Searching crystals of space group Cmmm for a wanted formation energy

The goal is a formation energy of -0.89 eV/atom, within 0.10 eV/atom. The candidates are 13 crystals of space group Cmmm. We compute them one by one using PBEsol in the unnamed plane-wave code.

We start from what earlier calculations give us. That is the volume per atom of every candidate, listed below.

```
candidate  volume per atom (Å³)
In4SbAs2P                23.201
WMo                      15.513
MnCr5                    11.045
ZrHfV2N4                 10.281
Zr3HfN4                  11.700
TiNbSe4                  22.308
NaTa2O5                  12.108
AlMoO4                    9.836
HfTa                     19.210
ZnSn3O4                  14.071
Al5Co2Pt3                13.208
Nb3WO8                   11.475
Ti2SiGe                  14.846
```

For crystals of space group Cmmm, a larger volume per atom mostly goes with a higher formation energy. That is what earlier results show. So it guides which candidate we pick.

We calculate HfTa first and get 0.16 eV/atom. Too high. We move to ZnSn3O4, whose volume per atom is smaller at 14.071 Å³. That gives -0.92 eV/atom. This is close enough. ZnSn3O4 comes out at -0.92 eV/atom. In total we needed two runs.